This section searches 10 crystals that contain tin for one with a band gap of 0.267 eV, within 0.030 eV, calculating one candidate at a time with optB88-vdW in VASP. With r2SCAN+rVV10, the crystal structures had been relaxed prior to the calculations reported here. The mean atomic mass, already known, is listed for each candidate below.

| candidate | mean atomic mass (u) |
|---|---|
| MgSnS2 (P4/nmm) | 51.78 |
| Sn3Te4 (R-3m) | 123.79 |
| CdSn5S6 (Pm) | 74.86 |
| PtSnS4 (C2/m) | 73.67 |
| Sn3Bi6Te11Se (Cm) | 147.27 |
| GeSnSeS (P2_1/m) | 75.59 |
| Sn2Te3Se (P3m1) | 116.53 |
| GeSnSeS (Pm) | 75.59 |
| Ge2Sn2TeSe2S (Pm) | 87.54 |
| GeSnTeSe (Pm) | 99.48 |

In earlier results for crystals that contain tin, those with a higher mean atomic mass were mostly the ones with a smaller band gap. This is used to pick the next candidate.

1. First comes GeSnSeS (P2_1/m), whose band gap comes out as 0.889 eV.
2. Too high. Moving to a higher mean atomic mass, the next choice is Sn3Te4 (123.79 u), which yields 0.000 eV.
3. The last two results, joined by a straight line, point to a mean atomic mass of about 109.31 u. Taking Sn2Te3Se (116.53 u), the closest remaining, gives 0.000 eV.
4. The next candidate, Ge2Sn2TeSe2S, has a lower mean atomic mass (87.54 u), as the last result was too low. It gives 0.826 eV.
5. According to a straight line through the last two results, the target corresponds to a mean atomic mass near 107.16 u. GeSnTeSe, whose mean atomic mass of 99.48 u is closest among those left, yields 0.482 eV.

No untried candidate has a mean atomic mass between 99.48 u and 116.53 u, which is where the results and the search rule place the wanted crystal. The search therefore stops here. Of the crystals computed, GeSnTeSe came closest, with 0.482 eV.